### Choice of pressure for a target elastic constant C44 of Be (hcp)

We search for the pressure that brings the elastic constant C44 of Be (hcp) to 169 GPa, within 1 GPa, using PBEsol calculations in VASP. Runs can be made at 0, 1.5, 3, 4.5 and 6 GPa and at no other settings.

Starting at 0 GPa, the result is 165 GPa. With the value of the first run too low at the extreme setting, the search can proceed in one direction only. It continues with 1.5 GPa, giving 169 GPa. This is within tolerance of the target, 169 GPa, and the search ends after two runs.